## Picking a crystal by effective electron mass from among crystals that contain selenium

Let's find a crystal among 8 crystals that contain selenium whose effective electron mass is 0.64 mₑ, within 0.01 mₑ. We run VASP 6.6.1 with r2SCAN+D4 on one candidate at a time. These calculations use structures that were relaxed with a different method, PBE. The table below lists the band gap for each candidate, taken from earlier calculations.

| candidate | band gap (eV) |
|---|---|
| Ba3Se2S (P-6m2) | 2.4 |
| NaLi2Ga3Se3S3 (P31m) | 1.2 |
| Na2Li2Se3O (P3m1) | 0.4 |
| Na2Li2TeSe3 (P3m1) | 0.4 |
| Mg4Te2SeS (P4mm) | 1.5 |
| Na2LiGa3Se3S3 (P31m) | 1.3 |
| Mg3Se2S (P-6m2) | 2.4 |
| Sr3Se2S (P-6m2) | 2.6 |

Earlier results give a useful rule for crystals that contain selenium: where the band gap is larger, the effective electron mass is mostly larger as well. We let this guide the choice.

1. We begin with Na2LiGa3Se3S3. The calculation gives 0.45 mₑ.
2. As the result falls short of the target, Ba3Se2S, with a larger band gap of 2.4 eV, is calculated next and gives 0.64 mₑ.

That matches the target of 0.64 mₑ, and we can stop after two runs.